Calculations with WC in GPAW 26.7.0, one candidate at a time, look for a band gap of 2.45 eV within 0.10 eV among 13 crystals that contain gallium. Geometries come from a relaxation with r2SCAN.

Known mean atomic mass of each candidate:

| candidate | structure | mean atomic mass (u) |
|---|---|---|
| Al2Ga3InN6 | Cm | 38.5 |
| GaIn2AsP2 | Imm2 | 72.7 |
| GaIn2Sb2As | Imm2 | 103.0 |
| AlGa6InN8 | P1 | 42.0 |
| Ga3As2P | Imm2 | 65.0 |
| ScAl2GaSe6 | R3 | 64.2 |
| ScAl2GaO6 | R3 | 26.5 |
| AlGa2N3 | Imm2 | 34.7 |
| Y2Sc4AlGaN8 | P1 | 35.4 |
| MnCrGa | I4mm | 58.9 |
| Al3GaSb2As2 | Pm | 68.0 |
| KGaTe2 | I-42d | 91.0 |
| Ga3AsP2 | P-3m1 | 57.7 |

Previous results for crystals that contain gallium mostly pair a higher mean atomic mass with a smaller band gap, and candidates are chosen accordingly.

Starting with ScAl2GaO6: band gap 4.61 eV. The value is above the target, so the next candidate has a higher mean atomic mass. This is ScAl2GaSe6 (64.2 u), which gives 0.73 eV. Linear estimate: mean atomic mass of about 47.5 u. Closest remaining candidate AlGa6InN8 (42.0 u) gives 1.71 eV. Since the result falls short, the next pick has a lower mean atomic mass: Y2Sc4AlGaN8 at 35.4 u, yielding 0.49 eV. The result for Y2Sc4AlGaN8 runs against the rule of thumb, showing that more than mean atomic mass matters. The search continues. Since the result falls short, the next pick has a lower mean atomic mass: AlGa2N3 at 34.7 u, yielding 2.50 eV. Match found after five runs: this crystal meets 2.45 eV within tolerance.